Which of 11 crystals of space group P-6m2 has a maximum zone-centre phonon frequency without LO shift of 337.3 cm⁻¹, within 20.0 cm⁻¹? We answer this by calculating the maximum zone-centre phonon frequency without LO shift of one candidate after another with PBEsol in SIESTA.

Earlier calculations provide the bulk modulus of each candidate, listed as follows.

```
candidate	bulk modulus (GPa)
Ca3Te2Se	45.18
Ga2CO	154.49
HfNbCN	234.46
Sr3Te2Se	41.32
Mg2TeSe	53.27
RbBa2PCl2	27.56
AlGaIn2O6	183.68
BaPbP	40.45
MgZnNF	122.79
Li7Mg	17.04
HfNbN2	305.78
```

For crystals of space group P-6m2, earlier results indicate that the maximum zone-centre phonon frequency without LO shift is mostly higher where the bulk modulus is higher. This trend guides the search.

BaPbP is calculated first and gives a maximum zone-centre phonon frequency without LO shift of 197.6 cm⁻¹.

Being below the target, the result calls for a higher bulk modulus. The next candidate, MgZnNF at 122.79 GPa, gives 445.4 cm⁻¹.

Linear estimation from the last two results points to a bulk modulus of about 86.87 GPa. We take Mg2TeSe, whose bulk modulus of 53.27 GPa is the closest available, and obtain 340.0 cm⁻¹.

This matches the target of 337.3 cm⁻¹, so the search ends with this crystal.